# A chosen formation energy sought among crystals that contain sulfur

Among 11 crystals that contain sulfur, one with a formation energy of -0.247 eV/atom within 0.030 eV/atom is sought. r2SCAN+rVV10 calculations in VASP 6.6.1, one candidate at a time. Below are the volumes per atom of all candidates, as calculated earlier.

<table>
<tr><th>candidate</th><th>structure</th><th>volume per atom (Å³)</th></tr>
<tr><td>Pb4Sb2Te2S5</td><td>R-3m</td><td>27.7</td></tr>
<tr><td>HfPtSe2S2</td><td>P3m1</td><td>22.0</td></tr>
<tr><td>ReSeS</td><td>P-3m1</td><td>18.9</td></tr>
<tr><td>GeSb2Te2S2</td><td>R3m</td><td>27.0</td></tr>
<tr><td>AlGaAg2S4</td><td>I-4</td><td>21.1</td></tr>
<tr><td>TiSn2S6</td><td>P-31m</td><td>22.1</td></tr>
<tr><td>WSn3Te7S</td><td>Pm</td><td>30.4</td></tr>
<tr><td>Ge8Se7S</td><td>Pm</td><td>23.4</td></tr>
<tr><td>Mo2TeS3</td><td>P3m1</td><td>19.7</td></tr>
<tr><td>MoTeS</td><td>P-6m2</td><td>21.6</td></tr>
<tr><td>NbSnSe3S</td><td>P3m1</td><td>23.1</td></tr>
</table>

The search is guided by earlier results for crystals that contain sulfur: where the volume per atom is larger, the formation energy is mostly higher as well.

Mo2TeS3 first. Its formation energy comes out as -0.813 eV/atom. Since the target is undershot, the next candidate is GeSb2Te2S2, whose volume per atom is larger at 27.0 Å³, and it returns -0.123 eV/atom. The result is too high, which points to a smaller volume per atom. The next candidate is therefore NbSnSe3S, with a volume per atom of 23.1 Å³, and it gives -0.580 eV/atom. Below the target, so a larger volume per atom is tried next. Ge8Se7S, at 23.4 Å³, gives -0.225 eV/atom. Close enough to -0.247 eV/atom, so this is the crystal sought.